**Searching crystals of space group Fm-3m for a given band gap**

The aim is a crystal with a band gap of 1.71 eV, within 0.20 eV, chosen from 8 crystals of space group Fm-3m. Candidates are calculated one by one with HSE06@PBE in GPAW 26.7.0. These values rest on structures that had already been relaxed, using r2SCAN rather than the present method. What I have to start with is the mean atomic mass of each candidate, listed below.

| candidate | mean atomic mass (u) |
|---|---|
| Cs2ZrF6 | 52.34 |
| Cs2SiCl6 | 56.29 |
| Rb2PtI6 | 125.27 |
| Mg2ZrSnO6 | 35.45 |
| Ba2YNbO6 | 55.25 |
| Cs3Bi | 151.93 |
| Ca2ZrSnO6 | 38.61 |
| Sr2ZrSnO6 | 48.12 |

Earlier results tell me that, for crystals of space group Fm-3m, the band gap mostly goes down when the mean atomic mass goes up. This guides which candidate I try next. I start with Cs3Bi, whose band gap comes out at 0.82 eV. The value falls short, so I look for a lower mean atomic mass and pick Rb2PtI6, at 125.27 u. Its result is 1.12 eV. That is too low, so I turn to a crystal with a lower mean atomic mass: Cs2SiCl6, at 56.29 u. It gives 4.72 eV. After three runs, I have to stop the search here. From the results so far and the rule that guided it, the crystal I want should have a mean atomic mass between 56.29 u and 125.27 u, but none of the candidates I have not yet tried falls in that range. The closest I came was Rb2PtI6, with 1.12 eV.